Density of Se (P3_121) as a function of biaxial strain in the (0001) plane

Problem: at which biaxial strain in the (0001) plane does the density of Se (P3_121) reach 5.34 g/cm³, within 0.01 g/cm³? Calculations with SevenNet-l3i5+D3(BJ) in SevenNet answer this. The calculations are restricted to the settings -2.4, -1.6, -0.8 and 0 %.

A first calculation at 0 % returns 5.18 g/cm³. The value so far is too low. Since stretching a crystal usually lowers its density, the next run uses -0.8 %. It gives 5.23 g/cm³. The linear estimate from the last two runs is about -2.56 %. The next run is at the nearest setting, -2.4 %, and gives 5.33 g/cm³. The tolerance is met, so no further run is needed.

All runs are summarised below, in the order of execution.

```
strain (%)  density (g/cm³)
0                      5.18
-0.8                   5.23
-2.4                   5.33
```